# A crystal with a chosen elastic constant C44 among crystals that contain gold

Among 8 crystals that contain gold, we look for a crystal whose elastic constant C44 equals 60.34 GPa within 3.00 GPa. Each candidate is calculated in turn with LDA in Quantum ESPRESSO.

We collect the mean nearest-neighbour distance of the candidates, taken from earlier calculations, in the following table.

```
candidate	mean nearest-neighbour distance (Å)
ZrAu2 (I4/mmm)	2.859
HfAu2 (I4/mmm)	2.845
Li3Au (Fm-3m)	2.639
YAu2 (I4/mmm)	2.950
Ag3AuS2 (R32)	2.318
AuBr (rock salt)	2.782
Sc3AuN (Pm-3m)	2.330
MgAu (CsCl type)	2.786
```

The choice follows a trend from earlier results for crystals that contain gold: those with a larger mean nearest-neighbour distance mostly show a higher elastic constant C44.

We start with Li3Au, whose elastic constant C44 comes out at 30.63 GPa. The value falls short of the target, and we choose ZrAu2, whose mean nearest-neighbour distance is larger at 2.859 Å. It gives 72.27 GPa. The straight line through the last two results meets the target at a mean nearest-neighbour distance of about 2.796 Å, so MgAu, with 2.786 Å, comes next. It gives 63.03 GPa. This crystal therefore matches the target of 60.34 GPa, and the search stops after three runs.